## Target maximum atomic spin moment of MnN (I4/mmm): determination of the biaxial strain in the (100) plane

Target: a maximum atomic spin moment of 3.188 μB for MnN (I4/mmm), within 0.010 μB, set by biaxial strain in the (100) plane. Runs use LDA in CP2K. All calculations use structures relaxed earlier with PBEsol. Settings other than -2, -1, 0, +1 and +2 % are not available.

A first run at -1 % yields 3.124 μB.

Since the result is too low and the direction is not yet known, a second run at 0 % follows, giving 3.181 μB. The target 3.188 μB is met within the tolerance, which ends the search after two runs.